This page records a search for the share of Sb replaced by P that brings the volume per atom of AlSb (zinc blende) to 21.0 Å³ (tolerance 0.5 Å³), using PBE as implemented in CP2K 2026.2. Only the following settings can be computed: 0, 25, 50, 75 and 100 %.

Starting at 25 %, the calculation returns 27.8 Å³. As the value exceeds the target and the direction is not yet known, the next run is placed at 75 %. It gives 23.0 Å³. A linear estimate from the last two results places the target near 96 %, so the next run is made at 100 %, yielding 20.9 Å³. As this lies within the tolerance around the target value, 21.0 Å³, the search stops here after three runs.

For reference, the runs are summarised below in the order of their execution.

| share replaced (%) | volume per atom (Å³) |
|---|---|
| 25 | 27.8 |
| 75 | 23.0 |
| 100 | 20.9 |